**Locating the biaxial strain in the (100) plane at which Ga8Sb3As2P3 (Pm) reached the desired density**

The search concerned Ga8Sb3As2P3 (Pm): at which biaxial strain in the (100) plane would its density be 4.70 g/cm³, within 0.01 g/cm³? It was carried out with PBE in VASP. Only the settings -1.2, 0, +1.2 and +2.4 % were open to calculation.

Starting at 0 %, the calculation gave 4.88 g/cm³. The value obtained so far was too high. Since stretching a crystal usually lowers its density, the next run used +2.4 %, which gave 4.70 g/cm³. This lay within the tolerance of the target, and the search ended there after two runs.